# Screening crystals of space group P3m1 that contain phosphorus by band gap

Which of 11 crystals of space group P3m1 that contain phosphorus has a band gap of 1.639 eV, within 0.050 eV? We calculate the band gap with HSE06@PBE in GPAW, one candidate at a time. The crystal structures were relaxed beforehand with PBEsol, a different method from the one used for these calculations.

For every candidate, the mean atomic mass is already known. It is given in the following table.

| candidate | mean atomic mass (u) |
|---|---|
| B8PN7 | 13.47 |
| AlB3P2N2 | 18.67 |
| Al3SbP2 | 44.11 |
| K5NaP2 | 35.05 |
| Ga8As7P | 69.58 |
| In6AsP5 | 76.56 |
| Al3As2P | 43.63 |
| CaMg2BiP | 65.73 |
| GaIn5P6 | 69.14 |
| Ga3AsP2 | 57.67 |
| GaB3P2N2 | 24.01 |

We can narrow the search with a trend seen in earlier results for crystals of space group P3m1 that contain phosphorus: those with a higher mean atomic mass mostly have a smaller band gap.

First, we calculate K5NaP2. The result is 0.855 eV. The value lies below the target. We therefore choose a crystal with a lower mean atomic mass, namely B8PN7 (13.47 u), which gives 4.294 eV. The linear estimate from the last two results is a mean atomic mass of about 30.13 u. The closest remaining candidate is GaB3P2N2, with 24.01 u, and it yields 1.478 eV. Drawing a straight line through the previous two points, the target should be near a mean atomic mass of 23.41 u. The nearest remaining candidate is AlB3P2N2, at 18.67 u, which gives 1.754 eV. After four runs, the search ends without a match. From the results so far and the rule that guided the search, the crystal we are looking for should have a mean atomic mass between 18.67 u and 24.01 u. However, none of the untried candidates falls in that range. The closest result was that of AlB3P2N2, at 1.754 eV.